At which pressure does the volume per atom of CuAu2Sn3 (R-3c) come to 20.3 Å³, within 0.1 Å³? I used PBEsol calculations in the unnamed plane-wave code to find out. My runs can be set up at 0, 1.5, 3 and 4.5 GPa and nowhere else.

My first run was at 0 GPa, and the result is 21.2 Å³.

So far the value is too high. Since pressure lowers the volume per atom, I moved to 3 GPa, which gives 20.6 Å³.

The linear estimate from the last two runs is about 4.5 GPa. I used 4.5 GPa, the nearest setting available, and it gives 20.3 Å³.

That result lies close enough to the target of 20.3 Å³, and the search stops after three runs.